For InSe (P-6m2), I determine with PBE+D3(BJ) calculations in GPAW 26.7.0 the biaxial strain in the (0001) plane at which the strain normal to the plane comes to −0.79 % within 0.20 %. For this question I was limited to -2, -1, +1 and +2 %.

A first calculation at −2 % results in 1.46 %. At this point my result was too high. It is known that a crystal that is stretched in a plane usually gets thinner across it, so the next setting I chose was +1 %, and it yielded −0.77 %. This is close enough to −0.79 % to meet the tolerance, and I stopped there.